### Matching the mean nearest-neighbour distance of ZnO (wurtzite) to a target value through the pressure

At which pressure does the mean nearest-neighbour distance of ZnO (wurtzite) come to 1.98 Å, within 0.01 Å? This is determined with PBE+D3 in CP2K 2026.2. Calculations are available for 0, 4, 8 and 12 GPa only.

A first run at 0 GPa gives 2.00 Å.
It is known that pressure usually brings the atoms closer together. As the current value is too high, 8 GPa is run next and gives 1.96 Å.
The target is estimated at about 4.0 GPa by a straight line through the last two points. A run at 4 GPa, the nearest available setting, gives 1.98 Å.
This is within the tolerance, and the search is ended.